Here, PET-OMat-S calculations in UPET locate the pressure that gives Au3Ge (Fm-3m) a mean nearest-neighbour distance of 2.847 Å to within 0.008 Å. Only the settings 0, 5, 10 and 15 GPa are available for this search.

At 0 GPa, the first calculation gives 2.870 Å.

The value so far is too high. Since pressure usually brings the atoms closer together, the search moves to 5 GPa, which gives 2.832 Å. No available setting meets the target of 2.847 Å. It lies between the results for the neighbouring settings 0 GPa and 5 GPa, neither of which comes close enough. The nearer one, 5 GPa, gives 2.832 Å, and linear interpolation places the target near 3.0 GPa.